The maximum atomic spin moment of NbVAs2Cl2 (P2/m) depends on the biaxial strain in the (010) plane. We look for the biaxial strain in the (010) plane at which it equals 1.639 μB, within 0.005 μB. All runs use PBEsol in VASP. Only the settings 0, +1, +2 and +3 % are available for the calculations.

Start with a run at 0 %. This gives 1.545 μB. A first result below the target at the outermost setting leaves only one direction open. The search therefore turns to +2 % and finds 1.606 μB.

The linear estimate is +3.1 %. Of the available settings, +3 % is nearest. It yields 1.641 μB. The result agrees with the target 1.639 μB within the tolerance. We stop after three runs.